**Finding the share of W replaced by Mo at which WO2 (P6_3/mmc) reaches a target lattice parameter c**

The lattice parameter c of WO2 (P6_3/mmc) depends on the share of W replaced by Mo. Using PET-OMAD-S+D3(BJ) in UPET, we search for the setting that brings it to 10.033 Å, within 0.007 Å. Only the settings 0, 25, 50, 75 and 100 % can be used in the calculations.

A first calculation is made at 100 %. The result is 9.939 Å. An extreme setting was tried first. Its result falls short of the target, which leaves settings on one side only. Next: 50 %, with 9.995 Å. From the last two runs, a linear estimate gives about 16 %. The next run is made at 25 %, the setting closest to it, with the result 10.034 Å. Since this is within the tolerance, the search is complete.

The runs described in this section are listed below in chronological order.

| share replaced (%) | c (Å) |
|---|---|
| 100 | 9.939 |
| 50 | 9.995 |
| 25 | 10.034 |